Which of 12 crystals of space group C222 that contain silver has a formation energy of -0.1206 eV/atom, within 0.0090 eV/atom? The formation energy is calculated with PBEsol in VASP, one candidate at a time.

From earlier calculations, the volume per atom is known for every candidate:

```
candidate   volume per atom (Å³)
Mg3Cu2Ag3                 15.944
Mg3Ag5                    17.306
CoAgSn8                   23.291
AgSn8Sb                   26.668
In2Ag5Au                  17.744
Mg3CuAg4                  16.616
Ga8AgAu                   18.175
Al8NiAgIr2                15.477
Ga8AgPt                   17.681
AgPdSn8                   24.219
TiAl8Ag3                  17.518
AgAuSn8                   24.910
```

In earlier results for crystals of space group C222 that contain silver, crystals with a larger volume per atom mostly show a higher formation energy, and the candidates are chosen accordingly. The search begins with Al8NiAgIr2, which gives -0.4259 eV/atom. Since the result is too low, AgSn8Sb is chosen for its larger volume per atom (26.668 Å³). It gives 0.0259 eV/atom. The last two results, joined by a straight line, suggest a volume per atom near 23.039 Å³. Next is CoAgSn8 (23.291 Å³), the closest remaining, with -0.0751 eV/atom. In2Ag5Au follows, as its volume per atom of 17.744 Å³ is smaller and the last result was too high. The result is -0.0924 eV/atom. Since the result is too high, Mg3Ag5 is chosen for its smaller volume per atom (17.306 Å³). It gives -0.1963 eV/atom. Too low. Next comes Ga8AgPt, whose volume per atom is larger at 17.681 Å³, and it gives -0.1332 eV/atom. Across six runs, the search did not find the wanted crystal. Going by the results and the guiding rule, its volume per atom ought to be between 17.681 Å³ and 17.744 Å³. None of the untried candidates is in that range. The closest result came from Ga8AgPt, at -0.1332 eV/atom.